The aim is to find the strain along [110] under uniaxial stress at which the band gap of Li3AgBrCl3 (I4mm) equals 3.858 eV, within a tolerance of 0.010 eV. The calculations use HSE06@PBE in GPAW 26.7.0. Relaxation of the crystal structures was carried out in advance with PBE. The set of settings at which calculations were possible is limited to -2, -1, 0, +1 and +2 %.

A first run is made at +2 %, giving 3.652 eV. A value that is too low at an extreme setting leaves only one direction open. Accordingly, +1 % was examined next, and it gave 3.732 eV. On a linear estimate from the last two points, the target should be reached at roughly −0.6 %. At −1 %, the nearest setting available, the calculation gives 3.852 eV. This lies within the tolerance around the target of 3.858 eV, and the search ends after three runs.

A summary of all runs, in the sequence in which they were made, is provided below.

| strain (%) | band gap (eV) |
|---|---|
| 2 | 3.652 |
| 1 | 3.732 |
| −1 | 3.852 |